Tuning the minimum optical phonon frequency of WSi2 (I4/mmm) by biaxial strain in the (001) plane

Calculations with PBE in SIESTA determine the biaxial strain in the (001) plane at which the minimum optical phonon frequency of WSi2 (I4/mmm) comes to 281.7 cm⁻¹, within 1.0 cm⁻¹. Runs are available only at -2.4, -1.6, -0.8 and 0 %.

At -0.8 %, the first result is 259.4 cm⁻¹.

This is too low, and one run does not show which way to go. A second run at -2.4 % gives 281.9 cm⁻¹.

This is within the tolerance. The search ends after two runs.